Which of these 10 films with (100) faces has an ionisation energy of 9.62 eV, within 0.20 eV? I calculated the ionisation energy with HSE06 in VASP 6.6.1, one candidate at a time. All structures come from an earlier relaxation with PBEsol.

The table below gives the band gap of each candidate, taken from earlier calculations.

| candidate | crystal structure | film | band gap (eV) |
|---|---|---|---|
| Si2Ge3Sn(100) | I-4m2 | 6.1 Å, H-capped | 1.7 |
| Mg3TeSeS(100) | Imm2 | 8.5 Å | 3.0 |
| Sr2Zn2SbAsF2(100) | – | 8 Å, Sb at the surface | 1.1 |
| GeO2(100) | rutile | 6.6 Å | 3.9 |
| SiGeSn(100) | C2/m | 12.4 Å, H-capped | 1.1 |
| La2Zn2BiSbO2(100) | – | 8 Å, Bi at the surface | 0.9 |
| Al3AsP2(100) | – | 8 Å, As at the surface | 2.0 |
| BaBiBrO2(100) | I4mm | 6.1 Å | 2.5 |
| YAl4N5(100) | C2/m | 13.0 Å | 1.3 |
| GeSnO4(100) | Cmmm | 12.9 Å | 2.2 |

I chose the next candidate using a trend from earlier results for films with (100) faces: where the band gap is larger, the ionisation energy is mostly higher as well.

The search starts at SiGeSn(100), whose ionisation energy is 4.75 eV. To bring the value up I chose Mg3TeSeS(100), with a larger band gap (3.0 eV). It gives 6.14 eV. Below the target, so I went to a larger band gap. GeO2(100) (3.9 eV) gives 9.70 eV. That matches the target of 9.62 eV within the tolerance, so this crystal is the one, found after three runs.